Finding the biaxial strain in the (111) plane that gives InPt3 (Cu3Au type) a chosen Fermi velocity

Task: find the biaxial strain in the (111) plane at which InPt3 (Cu3Au type) has a Fermi velocity of 3.75 ×10⁵ m/s, give or take 0.01 ×10⁵ m/s. Each run uses PBE in SIESTA 5.4.2. Bear in mind that the runs are limited to -1.6, -0.8, 0, +0.8 and +1.6 %.

The first run is at 0 %. It gives 3.72 ×10⁵ m/s.

The result lies below the target, and one run gives no direction. So we also run at -0.8 %, which gives 3.75 ×10⁵ m/s. This is within the tolerance, so the search ends.